At which thickness of a film with (11-20) faces does the band gap of ZnInAsSe (R3m) come to 2.2 eV, to within 0.1 eV? This question is addressed through r2SCAN+SOC calculations carried out in the unnamed plane-wave code. Before the present calculations, HSE06 had been used to relax the crystal structures. The runs are restricted to 4.2, 8.3, 12.5 and 16.7 Å, and no other settings are available.

The initial run was made at 8.3 Å and produced 1.6 eV. This value is too low, and a single run does not show in which direction to proceed. A second run was therefore made at 4.2 Å, giving 2.2 eV. The search is therefore complete, having required two runs in total.